Using PBE+D4 in the unnamed code, I searched for the volume per atom at which CdO (rock salt) has a pressure of 0 GPa, within 1 GPa. The available runs are at 12.463, 12.674, 12.947, 13.185 and 13.466 Å³, and computing at any other setting was not possible.

Starting at 12.463 Å³, the result is 9 GPa. So far the result is too high, and a smaller volume means a higher pressure. That points to 12.674 Å³, and running it gave 6 GPa. Based on a straight line through the previous two runs, about 13.10 Å³ should do it. Running at 13.185 Å³, the nearest option, gives 0 GPa. That is within tolerance of the target, so the search stops here.